Exercise: tuning the volume per atom of In2O3 (R-3c) through the strain along [0001] under uniaxial stress

Our target is a volume per atom of 12.61 Å³ for In2O3 (R-3c), with a tolerance of 0.02 Å³. The quantity to vary is the strain along [0001] under uniaxial stress. Calculations are done with PBEsol in GPAW 26.7.0. Runs are possible only at the settings -3, -1.5, 0, +1.5 and +3 %.

Step 1: run at +1.5 %. The value is 12.80 Å³. Physics helps here: stretching a crystal usually gives it more volume. The current value is too high. So we move to 0 %. Its result is 12.71 Å³. The linear estimate is −1.7 %. Of the available settings, −1.5 % is nearest. It yields 12.62 Å³. This lies within the tolerance, so we are done.